Finding a crystal with a target effective hole mass among crystals that contain iodine

The task: find, among 8 crystals that contain iodine, a crystal whose effective hole mass comes within 0.08 mₑ of 0.45 mₑ. VASP computes one candidate after the other with PBEsol. Each candidate's minimum direct gap comes from earlier calculations and appears in the table below.

```
candidate   structure  minimum direct gap (eV)
Hg2IF            I4mm                    2.605
Cs2GePbI6       Fm-3m                    0.740
K3Mo2IO7     P6_3/mmc                    2.809
CsS3I             R3m                    1.444
CsSr2AsI2       P-6m2                    0.598
Sn2IF3           Cmcm                    2.365
Na4SrSe2I2     P4/mmm                    2.081
Li2SnPbI6      P4/mmm                    0.479
```

In earlier results for crystals that contain iodine, candidates whose minimum direct gap is larger mostly have an effective hole mass that is larger. This guides which one the search tries. The search starts with Li2SnPbI6. Its effective hole mass is 0.05 mₑ. To raise the value, we try Cs2GePbI6, with a minimum direct gap of 0.740 eV, which is larger. It returns 0.07 mₑ. The result falls short. The next candidate, CsS3I, has a larger minimum direct gap of 1.444 eV and yields 2.08 mₑ. The search rule and the data collected over three runs agree on where to look: a minimum direct gap between 0.740 eV and 1.444 eV. The list of untried candidates, however, holds nothing in that interval, and the search ends there. Of all the crystals tested, Cs2GePbI6 comes closest, with 0.07 mₑ.